Calculations with PBE in SIESTA are used to search 16 films that contain nitrogen. The target is a surface energy of 1.31 J/m², with a tolerance of 0.10 J/m². One candidate is calculated at a time.

For each candidate, the mean nearest-neighbour distance has already been calculated. We collect these values here.

\begin{tabular}{lrrr}
\hline
candidate & crystal structure & film & mean nearest-neighbour distance (Å) \\
\hline
InAlN2(010) & Pna2\_1 & 10.0 Å & 1.940 \\
Sr2N(11-20) & R-3m & 5.8 Å & 2.404 \\
MoN(11-20) & WC type & 8.6 Å & 2.129 \\
Ti4C3N(11-20) & R-3m & 6.1 Å & 2.012 \\
InN(001) & rock salt & 9.3 Å & 2.336 \\
GaN(10-10) & wurtzite & 8.3 Å & 1.903 \\
TaN(11-20) & WC type & 8.7 Å & 2.165 \\
BN(110) & zinc blende & 9.0 Å & 1.534 \\
Ca2N(11-20) & R-3m & 5.3 Å & 2.253 \\
ZrN(10-10) & NiAs type & 5.5 Å & 2.210 \\
TiN(110) & rock salt & 6.0 Å & 2.018 \\
ScN(001) & rock salt & 6.8 Å & 2.205 \\
Al2B2PN3(010) & Cm & 4.0 Å & 1.673 \\
Si3N4(0001) & P6\_3/m & 4.4 Å & 1.690 \\
GaInAsN(11-20) & P3m1 & 5.7 Å & 2.119 \\
ScInN2(110) & P4/mmm & 9.2 Å & 2.239 \\
\hline
\end{tabular}

Among films that contain nitrogen, a larger mean nearest-neighbour distance mostly goes with a lower surface energy. We use this to guide the search. We begin with InAlN2(010). The result is 1.74 J/m². Too high. We move to a larger mean nearest-neighbour distance and select TiN(110), with 2.018 Å. There the value is 2.83 J/m². Contrary to the guide, TiN(110) took us further from the target. Evidently the mean nearest-neighbour distance does not decide everything. We go on. To bring the value down toward the target, a larger mean nearest-neighbour distance was tried: Sr2N(11-20), at 2.404 Å, which gave 0.86 J/m². A linear estimate from the last two results points to a mean nearest-neighbour distance near 2.316 Å. The closest candidate left is InN(001), with 2.336 Å. Its value is 0.79 J/m². The result for InN(001) moved away from the target, against the rule of thumb. The mean nearest-neighbour distance is not all that counts. The search continues. To bring the value up, ScN(001) is next, as its mean nearest-neighbour distance is smaller (2.205 Å). The result is 1.29 J/m². This is the crystal we were looking for.